# Setting the biaxial strain in the (0001) plane so that ZnCdSn2O6 (R3) has the required strain normal to the plane

We seek the biaxial strain in the (0001) plane at which ZnCdSn2O6 (R3) has a strain normal to the plane of 0.47 % (tolerance 0.10 %). The strain normal to the plane is calculated with SevenNet-0, using SevenNet. Restrict the search to -1, -0.5, +0.5 and +1 %, since these are the only settings at which runs can be carried out.

Starting at +1 %, the calculation gives -1.06 %.

The value so far is too low. Since a crystal that is stretched in a plane usually gets thinner across it, the next setting to try is -0.5 %, which gives 0.54 %.

That is close enough to the target, so we stop here.